# Searching films with (100) faces for a given ionisation energy

Problem: 12 films with (100) faces are candidates for an ionisation energy of 4.97 eV, within 0.08 eV. We calculate them one by one with PBE in Quantum ESPRESSO. Start from mean nearest-neighbour distance, known for each candidate from earlier calculations.

| candidate | crystal structure | film | mean nearest-neighbour distance (Å) |
|---|---|---|---|
| YScO3(100) | Pnma | 8.6 Å | 2.0808 |
| In5As2P3(100) | I-4m2 | 6.4 Å | 2.5976 |
| Sr2ZrTiO6(100) | I4/m | 11.4 Å | 2.0583 |
| LaVO4(100) | I4_1/amd | 11.3 Å | 1.8435 |
| TaVO5(100) | Pmn2_1 | 3.8 Å | 1.7581 |
| In2Se3(100) | Imm2 | 10.4 Å | 2.5597 |
| HfO2(100) | P4_2/nmc | 7.2 Å | 2.0234 |
| Zn5Se3S2(100) | I-4m2 | 4.0 Å | 2.3258 |
| ScIn2N3(100) | Cmc2_1 | 10.7 Å | 2.1008 |
| Al2InP3(100) | Cmc2_1 | 6.0 Å | 2.3743 |
| TiWO5(100) | Pmn2_1 | 3.8 Å | 1.7791 |
| Pb5Te2Se3(100) | C2/m | 12.9 Å | 2.9916 |

Earlier results for films with (100) faces show that a larger mean nearest-neighbour distance mostly goes with a lower ionisation energy. This guides the choice.

Calculating Pb5Te2Se3(100) first yields an ionisation energy of 4.68 eV. The result is below the target, so we move to a smaller mean nearest-neighbour distance and take In5As2P3(100), at 2.5976 Å. Result: 5.01 eV. This is the crystal sought, found after two runs.